### Effect of shear strain between [100] and [001] on the mean nearest-neighbour distance of NiPd (P4/mmm)

The aim is the shear strain between [100] and [001] giving NiPd (P4/mmm) a mean nearest-neighbour distance of 2.6405 Å, within 0.0020 Å, found by MEAM calculations in LAMMPS. The computed data cover only the settings 0, +1.2, +2.4 and +3.6 %.

A first calculation at +3.6 % yields 2.6060 Å. The next run uses +2.4 % and gives 2.6172 Å. It lies on the only remaining side, because the first run, at an extreme setting, was too low. By a straight line through the two latest runs, the target lies at about -0.1 %, so 0 % is next, giving 2.6395 Å. This meets the target within the tolerance and concludes the search.